This brief looks among 8 crystals of space group Imm2 that contain palladium for one with a Fermi velocity of 2.63 ×10⁵ m/s, with a tolerance of 0.05 ×10⁵ m/s. Runs use PBEsol in Quantum ESPRESSO, one candidate at a time. Each candidate's mean atomic mass is known in advance. The table gives it.

```
candidate  mean atomic mass (u)
Mn3Pd                        68
PdRh3                       104
Co3Pd                        71
Ni3Pd                        71
FeCoPd                       74
CoPdPt                      120
PdPtW                       162
FeNiPd                       74
```

Among crystals of space group Imm2 that contain palladium, a higher mean atomic mass has mostly gone with a higher Fermi velocity in earlier results. This guides which candidate I try next. Starting with PdPtW, I obtain 5.13 ×10⁵ m/s. The result is above the target. Next is FeCoPd, whose mean atomic mass is lower at 74 u. It gives 2.63 ×10⁵ m/s. At 2.63 ×10⁵ m/s, FeCoPd meets the target of 2.63 ×10⁵ m/s, after two runs.